**Screening crystals that contain gallium for a target formation energy**

The question is which of 10 crystals that contain gallium has a formation energy of -0.2769 eV/atom, within 0.0100 eV/atom. The formation energy is calculated with r2SCAN in VASP, one candidate after the other.

For each candidate, the mean nearest-neighbour distance is known from earlier calculations. The table shows these values.

| candidate | mean nearest-neighbour distance (Å) |
|---|---|
| GaP (wurtzite) | 2.357 |
| GaCdCuO3 (P3m1) | 2.100 |
| AlGa3Sb3As (Amm2) | 2.573 |
| GaAuTeS (Fmmm) | 2.738 |
| Ga2PN (R3m) | 2.069 |
| Ga7Sb3P4 (R3m) | 2.429 |
| AlGa7In4As6P6 (P1) | 2.438 |
| GaSb (wurtzite) | 2.652 |
| Al2Ga4As3P3 (P1) | 2.383 |
| Ga3Sb2As (P3m1) | 2.553 |

For crystals that contain gallium, earlier results link the two properties. Those with a larger mean nearest-neighbour distance mostly have a higher formation energy. The next candidate is chosen on this basis.

The search begins with Al2Ga4As3P3, which gives -0.5373 eV/atom. This is too low. So a crystal with a larger mean nearest-neighbour distance is next: AlGa3Sb3As, with 2.573 Å. It gives -0.2581 eV/atom. A straight line through the last two results puts the target at a mean nearest-neighbour distance of about 2.560 Å. Among those left, Ga3Sb2As comes nearest (2.553 Å). It gives -0.2741 eV/atom. The search is complete. This is the crystal it was looking for.